The question is at which biaxial strain in the (100) plane the density of Ba3In2O6 (I4/mmm) comes to 6.447 g/cm³, within 0.009 g/cm³. The runs use PBEsol in VASP. Calculations can be done at -2.4, -1.6, -0.8 and 0 % and at no other setting.

First run at 0 %. Result: 6.430 g/cm³.

Result so far: too low. From physics, stretching a crystal usually lowers its density. The search therefore continues with -0.8 %, which gives 6.475 g/cm³. Between -0.8 % and 0 % there is no further setting. The target 6.447 g/cm³ lies between their results. Neither is within the tolerance. We report 0 % as the closest, with 6.430 g/cm³. A straight line through the two results gives about -0.30 %.